We calculate the maximum zone-centre phonon frequency without LO shift of 9 crystals that contain tin one after another, with SevenNet-0 in SevenNet 0.13.0, until one lands within 20 cm⁻¹ of 317 cm⁻¹.

Each candidate already has a calculated mean nearest-neighbour distance. The values are these:

| candidate | mean nearest-neighbour distance (Å) |
|---|---|
| SnO2 (P4_2/mnm) | 2.0917 |
| RuSnPb2O6 (P4/mmm) | 2.1873 |
| GeSn2N4 (Pm) | 1.9567 |
| Tl2SnPbF6 (P4/mmm) | 2.5478 |
| Zn2CdSnO4 (Pm) | 2.0581 |
| Cs2Sn2BrCl5 (I4/mmm) | 3.0622 |
| SiGe8Sn (Cm) | 2.4877 |
| SnC3O8 (C2) | 1.4284 |
| Ge3SnSe4 (Cmmm) | 2.8585 |

For crystals that contain tin, earlier results link a larger mean nearest-neighbour distance to a lower maximum zone-centre phonon frequency without LO shift in most cases. The search uses this to pick candidates.

The search begins with Zn2CdSnO4, whose maximum zone-centre phonon frequency without LO shift is 514 cm⁻¹.

The result exceeds the target. We move to a larger mean nearest-neighbour distance and pick SiGe8Sn (2.4877 Å), which gives 314 cm⁻¹.

This crystal meets the target of 317 cm⁻¹. The search ends after two runs.